I want to find, among 11 crystals of space group C222, one with a formation energy of −2.97 eV/atom, within 0.10 eV/atom. I compute the candidates one after another with PBE in CP2K 2026.2. Known values of the mean nearest-neighbour distance, from earlier calculations, for each candidate:

| candidate | mean nearest-neighbour distance (Å) |
|---|---|
| Al2SbAs | 2.5500 |
| Hf2WMoSi8 | 2.5448 |
| ZrHf3O8 | 2.0553 |
| ZrHf2GeO8 | 1.9957 |
| Ta4Al11Ni | 2.6689 |
| TiMo2Si6 | 2.5274 |
| Ta4Al11Ru | 2.7161 |
| Ti2WMoSi8 | 2.5145 |
| Zr2WMoSi8 | 2.5582 |
| Ti2CrSi6 | 2.5036 |
| Zr2HfSnO8 | 2.0750 |

In earlier results for crystals of space group C222, the ones with a larger mean nearest-neighbour distance have mostly shown a higher formation energy. This guides which candidate I try next.

For the first candidate, TiMo2Si6, the result is −0.47 eV/atom. The last value is too high. I continue with Zr2HfSnO8, whose mean nearest-neighbour distance of 2.0750 Å is smaller, and get −2.93 eV/atom. With this crystal the target is met, and I end the search after two runs.